The task is to find, among 12 films with (100) faces, a crystal whose work function is 4.751 eV, with a tolerance of 0.060 eV. Each candidate is calculated in turn using LDA in VASP.

Each candidate's mean nearest-neighbour distance, known from earlier work of this kind, is given in the table that follows.

| candidate | crystal structure | film | mean nearest-neighbour distance (Å) |
|---|---|---|---|
| Rb2PdTe2(100) | Immm | 4.0 Å | 2.81 |
| NiSi(100) | Pnma | 5.0 Å | 2.24 |
| Cu2IN(100) | I-4m2 | 5.3 Å | 1.97 |
| ZrPtSi2(100) | Pmn2_1 | 4.1 Å | 2.49 |
| Ti2Ni2SiGe(100) | Pmn2_1 | 5.5 Å | 2.35 |
| TaWMo(100) | Fmm2 | 4.7 Å | 2.52 |
| TiSi2(100) | Fddd | 3.6 Å | 2.43 |
| CaBe2Ge2(100) | P4/nmm | 7.9 Å | 2.41 |
| TiWO4(100) | I-4m2 | 3.9 Å | 1.85 |
| CoAuPb4(100) | I422 | 6.9 Å | 2.65 |
| Ni2Pt(100) | I4/mmm | 5.3 Å | 2.38 |
| AlNi2Bi(100) | Pmn2_1 | 7.9 Å | 2.43 |

Among films with (100) faces, a larger mean nearest-neighbour distance has mostly gone together with a smaller work function in earlier results, and this is used to choose among the candidates.

The first candidate is CoAuPb4(100), whose work function comes out as 3.867 eV. The result is below the target. We therefore move to a smaller mean nearest-neighbour distance and take Ti2Ni2SiGe(100) (2.35 Å), which gives 4.779 eV. This is the crystal that was sought, so the search stops after two runs.